**Selecting from films that contain silicon by ionisation energy**

Exercise: which of 10 films that contain silicon has an ionisation energy of 6.28 eV, within 0.10 eV? The ionisation energy is calculated one candidate at a time with RPBE in SIESTA 5.4.2. All structures had been relaxed with PBE before these calculations were made.

Earlier calculations give the following values of band gap for the candidates.

| candidate | crystal structure | film | band gap (eV) |
|---|---|---|---|
| HfSiO4(001) | I4_1/a | 5.3 Å | 4.5 |
| Si2N2O(110) | Cmc2_1 | 9.4 Å | 3.6 |
| ZnSiN2(11-20) | P3m1 | 7.7 Å | 1.1 |
| SiO2(100) | C222_1 | 8.8 Å | 2.6 |
| Sc2TiSiO7(010) | Cm | 4.4 Å | 3.1 |
| SnSiO4(100) | P-42_1m | 9.1 Å | 1.8 |
| ZrSiO4(110) | I4_1/amd | 4.7 Å | 3.8 |
| TiSiC2(11-20) | P6_3mc | 6.4 Å | 0.7 |
| Si3Ge2Sn(11-20) | P3m1 | 4.1 Å, H-capped | 2.2 |
| SiGe(11-20) | P3m1 | 7.9 Å, H-capped | 1.4 |

For films that contain silicon, earlier results indicate that the ionisation energy is mostly higher where the band gap is larger. The choice of candidates follows this trend.

A first calculation, for HfSiO4(001), yields an ionisation energy of 7.14 eV.

The value exceeds the target, so the choice moves to a smaller band gap. Si2N2O(110) (3.6 eV) gives 6.56 eV.

A linear estimate based on the last two runs points to a band gap of about 3.2 eV. Sc2TiSiO7(010), at 3.1 eV, is the nearest remaining choice and gives 4.95 eV.

The search for a crystal with 6.28 eV ends without a match. The rule and the results so far place the required band gap between 3.1 eV and 3.6 eV. No untried candidate has band gap in this range. The closest of the computed values was that of Si2N2O(110), namely 6.56 eV.